Finding a crystal with a chosen band gap among crystals that contain germanium

The task is to pick from 15 crystals that contain germanium the one whose band gap comes within 0.2 eV of 3.5 eV. Calculations with PBE in CP2K are run for one candidate at a time. The crystal structures used here had been relaxed beforehand with another method, PBEsol. Before any calculation, the mean atomic mass of all candidates is known. It is listed below.

```json
[
  {"candidate": "Si3GeO8 (Cm)", "mean atomic mass (u)": 24},
  {"candidate": "Cs2GePbI4Br2 (I4/mmm)", "mean atomic mass (u)": 121},
  {"candidate": "ScGe2Sb3Te4Se4 (Cm)", "mean atomic mass (u)": 99},
  {"candidate": "GeSnO4 (Pmmm)", "mean atomic mass (u)": 43},
  {"candidate": "Li4Hf2SiGeO10 (P-4m2)", "mean atomic mass (u)": 36},
  {"candidate": "MoGe (P2_13)", "mean atomic mass (u)": 84},
  {"candidate": "YCrGe2 (Cmcm)", "mean atomic mass (u)": 72},
  {"candidate": "LaTaGe2O8 (I-4m2)", "mean atomic mass (u)": 49},
  {"candidate": "Li2MgGeO4 (C2/m)", "mean atomic mass (u)": 22},
  {"candidate": "MoSiGe (I4mm)", "mean atomic mass (u)": 66},
  {"candidate": "Si2GeSn3N8 (C2)", "mean atomic mass (u)": 43},
  {"candidate": "Si3Ge (C2/m)", "mean atomic mass (u)": 39},
  {"candidate": "Ni2Si2Ge (I4/mmm)", "mean atomic mass (u)": 49},
  {"candidate": "NbNiSi2Ge2 (C2)", "mean atomic mass (u)": 59},
  {"candidate": "ScTaGe2O6 (P4/mmm)", "mean atomic mass (u)": 47}
]
```

For crystals that contain germanium, earlier results indicate that mean atomic mass and band gap mostly run against each other. A higher mean atomic mass tends to mean a smaller value of band gap, and we let this steer the search.

The first candidate is LaTaGe2O8, and its band gap comes out as 3.1 eV.

We are below the target and therefore move to a lower mean atomic mass. For GeSnO4, at 43 u, we find 0.6 eV.

The step to GeSnO4 went against the rule of thumb and away from the target. The mean atomic mass alone does not settle the matter, so we go on. We are below the target and therefore move to a lower mean atomic mass. For Li2MgGeO4, at 22 u, we find 3.5 eV.

With this result the search ends, since the crystal matches the target of 3.5 eV.